**Finding a target longitudinal speed of sound among crystals that contain gallium**

The goal is a longitudinal speed of sound of 4.305 km/s, within 0.200 km/s. The candidates are 9 crystals that contain gallium. We calculate them one after the other with HSE06, using the unnamed code.

Earlier calculations provide one more number per candidate, the mean nearest-neighbour distance. See the table.

| candidate | mean nearest-neighbour distance (Å) |
|---|---|
| Sc4GaN5 (R-3m) | 2.210 |
| Ca2GaAgSe4 (I-42m) | 2.568 |
| ZnAlGaSiAs4 (I-4) | 2.402 |
| ZnGa2SiAs4 (I-42m) | 2.403 |
| BaMgGa3 (I-4m2) | 2.850 |
| Al4GaN5 (R-3m) | 2.028 |
| GaIrO4 (I4_1md) | 1.913 |
| Gd3GaO6 (R3) | 2.102 |
| Y3GaO (Pm-3m) | 2.536 |

Earlier results for crystals that contain gallium show a pattern. Those with a larger mean nearest-neighbour distance mostly have a lower longitudinal speed of sound. This guides our choice.

1. We start with Gd3GaO6. Its longitudinal speed of sound comes out as 5.350 km/s.
2. The value is above the target. So the next crystal should have a larger mean nearest-neighbour distance. Sc4GaN5 has 2.210 Å, and it gives 9.147 km/s.
3. Sc4GaN5 gives a result further from the target. This contradicts the rule of thumb. Other things besides the mean nearest-neighbour distance matter. We keep searching. As the value exceeded the target, BaMgGa3, whose mean nearest-neighbour distance is larger at 2.850 Å, was calculated next and gave 4.230 km/s.

This is the crystal we were looking for.